### Dependence of the density of YAlN2 (P3m1) on biaxial strain in the (0001) plane

The aim is the biaxial strain in the (0001) plane giving YAlN2 (P3m1) a density of 4.313 g/cm³, within 0.010 g/cm³, found by MACE-MPA-0+D3(BJ) calculations in MACE. The computed data cover only the settings -3, -1.5, 0, +1.5 and +3 %.

The search starts at 0 %, with 4.236 g/cm³.

The result is too low, and because stretching a crystal usually lowers its density, the correction points toward -1.5 %. The run there gives 4.309 g/cm³.

As this lies within the tolerance, no further runs are needed. The search took two runs.